### Finding a crystal with a given formation energy among crystals of four elements

Among 10 crystals of four elements, we look for one whose formation energy equals −0.8289 eV/atom to within 0.0400 eV/atom. The formation energy is calculated with PBEsol in VASP, one candidate after another.

Before starting, we list the volume per atom of each candidate, which is known from earlier calculations.

```
candidate            volume per atom (Å³)
HfTiSn2O8 (P-1)                      11.8
CuBiC2O6 (R-3)                       11.4
ZnCdSnO4 (Pmc2_1)                    11.9
Li2TaNbSe6 (P4/m)                    22.3
Sc2GaB3N6 (Cm)                       10.1
ScGaInN3 (Pc)                        13.6
GaIn3Sb2P2 (Amm2)                    28.3
RbSn2AsBr2 (P-6m2)                   31.2
Hf2CoNi3Si4 (P-4m2)                  13.2
Na2Fe3P2Cl2 (C2/c)                   17.3
```

Our choice is guided by earlier results for crystals of four elements, in which a larger volume per atom mostly went along with a higher formation energy.

Our first choice is ScGaInN3, for which we obtain −0.7318 eV/atom. Since the result is too high, ZnCdSnO4 comes next. Its volume per atom of 11.9 Å³ is smaller. The calculation gives −1.4512 eV/atom. A straight line through the last two results puts the target at a volume per atom of about 13.4 Å³. Of the crystals left, Hf2CoNi3Si4 comes nearest, with 13.2 Å³, and it gives −0.8260 eV/atom. With this result inside the tolerance, we have found the crystal we were looking for.